Target: a density of 8.7 g/cm³, within 0.5 g/cm³, among 15 crystals of space group I4/mmm. Candidates are calculated sequentially with PBE in VASP. The table below gives the known mean atomic mass of every candidate.

| candidate | mean atomic mass (u) |
|---|---|
| Cs2AuF4 | 77.0 |
| Al3Cu | 36.1 |
| CuPt2 | 151.2 |
| VPt3 | 159.0 |
| NiAg3 | 95.6 |
| Ru | 101.1 |
| V2O5 | 26.0 |
| Mg4CBr4 | 47.6 |
| ZrTa2 | 151.0 |
| Ca2HgSn | 99.9 |
| CaNi2Ge2 | 60.5 |
| CsHf2P2 | 110.4 |
| Hf2PdH2 | 93.1 |
| La2NiO4 | 57.2 |
| PrRu2Si2 | 79.8 |

The choice of candidate is guided by earlier results for crystals of space group I4/mmm: in these, the mean atomic mass and density mostly rise together, so a higher mean atomic mass points to a higher density.

The search starts with V2O5. Its density comes out at 2.8 g/cm³. Since the value is too low, Cs2AuF4 is tried next because of its higher mean atomic mass of 77.0 u. Its result is 5.5 g/cm³. The last two results, joined by a straight line, indicate a mean atomic mass of around 137.4 u. The closest candidate still available is ZrTa2 (151.0 u). Its result is 12.6 g/cm³. A linear estimate from the last two results suggests a mean atomic mass of roughly 110.4 u. The nearest remaining candidate is CsHf2P2, at 110.4 u, which yields 6.1 g/cm³. After four runs, the workflow stops without finding a suitable crystal. The rule that guided the search, taken together with the values obtained, places the required mean atomic mass between 110.4 u and 151.0 u. No untried candidate lies within that interval. The nearest value came from CsHf2P2, with 6.1 g/cm³.